For Zr3GeO8 (I-42m), we looked for the share of Zr replaced by Sn at which the lattice parameter c was 10.842 Å, give or take 0.010 Å. We ran PBE in VASP at one setting after another. We restricted ourselves to 0, 33.3, 66.7 and 100 %, because no calculations could be carried out at any other setting.

We began with a run at 66.7 %, which gave 10.686 Å. Too low. One run did not tell us the direction, so we made a second one at 33.3 % and got 10.603 Å. The value moved in the wrong direction, so the next run was on the other side, at 100 %. It gave 10.840 Å. That was close enough, and the search ended here.